# Data on crystals of space group P-62m: selection by elastic constant C33

Among 11 crystals of space group P-62m, a crystal with an elastic constant C33 of 445.9 GPa, within 6.0 GPa, is sought. Calculations with PET-OMat-S in UPET 0.3.1 are carried out for one candidate after another.

The mean nearest-neighbour distance of each candidate, known from earlier calculations, is listed in the following table.

```
candidate    mean nearest-neighbour distance (Å)
ZrHfAl2Fe2                                2.5658
MgCuP                                     2.4999
Ti3Ir3Si2Ge                               2.5078
PdWGe                                     2.5084
Mn3Co3AsP2                                2.3029
NbMnB                                     2.2910
Li6CoAs2                                  2.6545
Y3Te3N                                    2.5860
Zr3Ta3NiGe2                               2.6926
HfZnGa                                    2.6740
Fe6SiSn2                                  2.4148
```

Earlier results for crystals of space group P-62m show that those with a larger mean nearest-neighbour distance mostly have a lower elastic constant C33. This was used to guide the choice of candidates. The search begins with HfZnGa, which gives 140.9 GPa. A crystal with a smaller mean nearest-neighbour distance is required, as the last value is too low. NbMnB, whose mean nearest-neighbour distance is 2.2910 Å, yields 446.8 GPa. The target of 445.9 GPa is matched within the tolerance by this crystal, and the search was closed after two runs.